An electron affinity of 4.81 eV is wanted, within 0.03 eV. The candidates are 12 sheets that contain bismuth. Each is calculated in turn, with PBE in Quantum ESPRESSO.

Earlier calculations give the following values of band gap for the candidates.

\begin{tabular}{lr}
\hline
candidate & band gap (eV) \\
\hline
Bi6Te6SeS2 & 0.920 \\
LaBiSe2O & 0.943 \\
Bi2Sb2Te2SeS3 & 0.425 \\
BiSbI2Br4 & 2.437 \\
BiSb3Se6 & 0.590 \\
MnBi2Te2Se2 & 0.617 \\
Nb2InBiSe4S4 & 0.420 \\
BiSb5Te3Se6 & 0.793 \\
Bi2Te3 & 0.949 \\
GeBiSbS4 & 1.014 \\
Bi2Se2S & 0.929 \\
Bi4Sb2Te3Se6 & 0.883 \\
\hline
\end{tabular}

It has been found for sheets that contain bismuth that, where the band gap is larger, the electron affinity is mostly smaller. This guides the search.

A first calculation is made for Bi6Te6SeS2. It gives 4.55 eV. This is too low. So a crystal with a smaller band gap is taken next: Bi2Sb2Te2SeS3, with 0.425 eV. It gives 4.93 eV. From a straight line through the last two results, about 0.581 eV is expected for the band gap. BiSb3Se6 is nearest among those left, with 0.590 eV. It gives 4.99 eV. The rule of thumb fails for BiSb3Se6. Its result lies further from the target. The band gap alone is not enough. The search proceeds. A larger band gap is called for, as the last value was too high. For Bi4Sb2Te3Se6, with a band gap of 0.883 eV, the calculation gives 4.83 eV. This is the crystal that was looked for, and the search ends.